At what pressure does the density of Al2GaInSbAs3 (Pm) come to 4.88 g/cm³ (within 0.01 g/cm³)? To find out, we ran PBEsol calculations in GPAW 26.7.0. The available settings are 0, 1, 2 and 3 GPa, and no others can be run.

The first result, at 0 GPa, is 4.74 g/cm³. We know that pressure raises the density. With the current value too low, that points toward 2 GPa, which comes out at 4.88 g/cm³. With that, the result is inside the tolerance and no further runs are needed.